**Finding the pressure that gives MoTe4Br (P-1) a wanted minimum direct gap**

The question here concerns MoTe4Br (P-1): what pressure brings its minimum direct gap to 0.688 eV, give or take 0.007 eV? Calculations with LDA, carried out in GPAW, provide the answer. Before these calculations, the crystal structures had been relaxed with a different method, namely r2SCAN+D3(BJ). The calculations, however, can only be carried out at 0, 1, 2 and 4 GPa, and at no other settings.

Starting at 0 GPa, we obtain 0.762 eV. The first run already used a setting at one end of the available range, and its value came out too high. Only settings on one side of it are therefore left to try, so the search moves on to 2 GPa, which gives 0.691 eV. This lies within the tolerance of the target, so the search ends here.